The aim is to find, among 11 crystals of the NiAs type, one with an elastic constant C11 of 150.9 GPa (tolerance 3.0 GPa). Candidates are calculated one by one using PET-OMat-S in UPET. For each candidate, the volume per atom is already known from earlier calculations and is given here.

| candidate | volume per atom (Å³) |
|---|---|
| ZnCo | 12.3 |
| NiTe | 18.4 |
| NiS | 13.3 |
| PtAs | 18.3 |
| HfSe | 19.3 |
| MoN | 10.0 |
| PtBi | 23.6 |
| NiSe | 15.4 |
| ScSe | 21.1 |
| ZrSe | 20.0 |
| PtSb | 21.4 |

Earlier results for crystals of the NiAs type show that those with a larger volume per atom mostly have a lower elastic constant C11, and this guided the choice of candidates.

The search begins with ZnCo, whose elastic constant C11 comes out at 204.6 GPa.

To bring the value down, a candidate with a larger volume per atom is needed. NiS, whose volume per atom is 13.3 Å³, gives 163.1 GPa.

Too high. Moving to a larger volume per atom, the search takes NiSe, at 15.4 Å³, which returns 151.8 GPa.

The result lies within the tolerance, which makes this the crystal being looked for.